# Finding the biaxial strain in the (10-10) plane that gives Be (hcp) a target Drude plasma energy

This search asks at which biaxial strain in the (10-10) plane the Drude plasma energy of Be (hcp) reaches 5.466 eV, within 0.020 eV. PBEsol calculations in the unnamed plane-wave code answer it. For this question, the data set offers runs at -1.5, -0.75, 0, +0.75 and +1.5 % and nowhere else.

Starting at 0 %, the calculation gives 5.671 eV. Since the value is too high and one run gives no direction, the next run goes to −1.5 %. It returns 5.774 eV.

That step points the wrong way, so we try +0.75 %, on the other side, and obtain 5.532 eV. Drawing a straight line through the last two results, we expect the target at about +1.36 %. The run at +1.5 %, the nearest option, yields 5.471 eV. The result is close enough to the target, and no further run is needed.